Finding the biaxial strain in the (010) plane that gives WMo (Cmmm) the wanted in-plane stress

The question addressed here is at which biaxial strain in the (010) plane the in-plane stress of WMo (Cmmm) reaches −5.036 GPa, within 0.800 GPa, and calculations with Quantum ESPRESSO at the PBE level are used to answer it. Calculations are available only at -1.5, -0.75, +0.75 and +1.5 %, so the answer has to be drawn from these settings.

Starting at +1.5 %, one obtains 6.538 GPa. The result so far was too high, and since more stretching needs more tensile stress, the next run used −0.75 %, which gave −3.614 GPa. The previous step fell short, though in the correct direction, and a run at −1.5 % beyond it gives −7.618 GPa. The search thus closed without success. Between the adjacent settings −1.5 % and −0.75 % the result passes through the target of −5.036 GPa, yet neither of them lies within the tolerance. The nearer is −0.75 %, which gives −3.614 GPa, and linear interpolation between the two results points to a setting of about −1.02 %.